We are looking among 13 crystals that contain germanium for one with a minimum direct gap of 1.7 eV, to within 0.1 eV. Each candidate is calculated separately with PBEsol in ABINIT. Keep in mind that the geometries were taken from a PBE relaxation done beforehand.

Each candidate's mean atomic mass is known in advance and given below.

```
candidate,structure,mean atomic mass (u)
GeO2,rutile,34.88
SiGeO4,P2_1/c,27.45
GeO2,P3_221,34.88
Li4SiGeS6,Cm,26.74
Li2GeTeO6,R3,31.01
Ge3SnO8,C2/m,38.72
SiGe2SnO8,Cmm2,35.00
In6PtGe2O9,Fm-3m,65.18
TiGe,zinc blende,60.25
Li4SiGeTe6,Cm,74.51
ZrHfTiGeO8,I-4,43.18
SiGe2,P3m1,57.78
In2SiGeO7,Cm,40.21
```

To pick candidates we lean on earlier results for crystals that contain germanium: those with a higher mean atomic mass mostly have a smaller minimum direct gap.

The first candidate is SiGe2SnO8. Its minimum direct gap comes out as 1.3 eV.

The result is below the target. We move to a lower mean atomic mass and pick SiGeO4 (27.45 u), which gives 2.6 eV.

Drawing a straight line through the last two points, we expect the target near a mean atomic mass of 32.68 u. So we take Li2GeTeO6 (31.01 u) and get 1.7 eV.

With 1.7 eV, Li2GeTeO6 meets the target of 1.7 eV, so we stop here after three runs.